## Which of the crystals that contain antimony has the wanted maximum instantaneous d-shell moment

Task: among 8 crystals that contain antimony, identify one whose maximum instantaneous d-shell moment is 1.388 μB to within 0.100 μB. The maximum instantaneous d-shell moment is obtained with PBEsol+DMFT calculations in w2dynamics 1.1.5 on the bands of Quantum ESPRESSO 7.5, one crystal at a time. The crystal structures had previously been relaxed with PBEsol. The DMFT results are for the paramagnetic state at 600 K. We begin with the maximum lasting d-shell moment of each candidate, known from earlier calculations.

```json
[
  {"candidate": "FeNiSb", "structure": "P-62m", "max. lasting moment of a d shell (μB)": 1.77},
  {"candidate": "CaMn2Sb2", "structure": "P-3m1", "max. lasting moment of a d shell (μB)": 3.58},
  {"candidate": "FeSbO3", "structure": "R3c", "max. lasting moment of a d shell (μB)": 4.71},
  {"candidate": "In2Ni2SnSb", "structure": "P-4m2", "max. lasting moment of a d shell (μB)": 0.04},
  {"candidate": "InNi4Sn2Sb", "structure": "I4/mmm", "max. lasting moment of a d shell (μB)": 0.08},
  {"candidate": "FeSbTe", "structure": "P2_1/c", "max. lasting moment of a d shell (μB)": 0.07},
  {"candidate": "CsVSb", "structure": "P4/nmm", "max. lasting moment of a d shell (μB)": 1.30},
  {"candidate": "Fe2Sb2O7", "structure": "C2/m", "max. lasting moment of a d shell (μB)": 3.86}
]
```

For crystals that contain antimony, earlier results show the maximum instantaneous d-shell moment is mostly larger where the maximum lasting d-shell moment is larger. That points the way.

First, CaMn2Sb2: 3.717 μB.

The value is too high. Moving to a smaller maximum lasting d-shell moment, InNi4Sn2Sb (0.08 μB) gives 0.944 μB.

The result is too low, so a crystal with a larger maximum lasting d-shell moment comes next: CsVSb, with a maximum lasting d-shell moment of 1.30 μB. It gives 2.289 μB.

Conclusion: the search, which took three runs, did not turn up a suitable crystal. By the guiding rule and the values obtained, the maximum lasting d-shell moment ought to lie between 0.08 μB and 1.30 μB. No untried candidate is in that range. The result nearest to it came from InNi4Sn2Sb, at 0.944 μB.